At which biaxial strain in the (001) plane does the volume per atom of Ga2SbAs (Pmm2) come to 26.8 Å³, within 0.1 Å³? Calculations with PBE in VASP 6.6.1 answer this. Only the settings -1, 0, +1 and +2 % are available for this search.

A first run at +1 % returns 27.1 Å³. The value so far is too high. Since stretching a crystal usually gives it more volume, the search moves to 0 %, which gives 26.8 Å³. This meets the target of 26.8 Å³ within the tolerance, so no further run follows.